For SiGeO4 (C2), I want the biaxial strain in the (001) plane that puts the energy above the undeformed crystal at 0.73 meV/atom, within 0.07 meV/atom. The runs use PBEsol in GPAW. I can give results for -1, -0.5, +0.5 and +1 % only, since these are the settings at which runs are possible.

My first run is at −0.5 % and yields −0.16 meV/atom. The result lies below the target, but the direction is not yet clear from one run, so I try +1 %. That gives 1.05 meV/atom. The results at −0.5 % and +1 % bracket the target. At +0.5 %, between the two, I get 0.77 meV/atom. This falls within the tolerance, so I ended the search.